The question is which of 9 crystals that contain nickel has a volume per atom of 15.1 Å³, within 0.3 Å³. The volume per atom is calculated with PBE in VASP 6.6.1, one candidate at a time.

For each candidate, the mean atomic mass is already known. It is given below.

```
candidate            mean atomic mass (u)
Ni2Pt2SiGe (P-6m2)                    101
Lu4CoNi2 (P-3)                        125
Hf4NiAs (P4/mcc)                      141
MnNi4Pd2Pt (Pmmm)                      87
NiCu (Cmmm)                            61
Dy2Tl3Ni6 (R-3c)                      117
Fe9Ni3C5 (P-62m)                       43
Pr2Ni3Si3Ge2 (Ibam)                    69
Al4CoNi2Pt (I4/mmm)                    60
```

Earlier results cover crystals that contain nickel. Within this group, the volume per atom is mostly larger when the mean atomic mass is higher. This trend guides the next choice.

The first calculation is for Fe9Ni3C5. The result is 9.1 Å³. The last result is too low. A crystal with a higher mean atomic mass is next. This is Ni2Pt2SiGe, with a mean atomic mass of 101 u. It gives 13.3 Å³. The last two results define a straight line. It reaches the target near a mean atomic mass of 126 u. Lu4CoNi2 is the nearest candidate left, at 125 u. It gives 20.0 Å³. By a straight line through the last two points, the target needs a mean atomic mass of about 107 u. Of the remaining crystals, Dy2Tl3Ni6 is closest with 117 u. It yields 17.4 Å³. Outcome: no crystal found. Range expected for the mean atomic mass: 101 u to 117 u. This range follows from the results so far and the search rule. No untried candidate lies within it. Closest result: 13.3 Å³, obtained for Ni2Pt2SiGe. Runs made in total: four runs.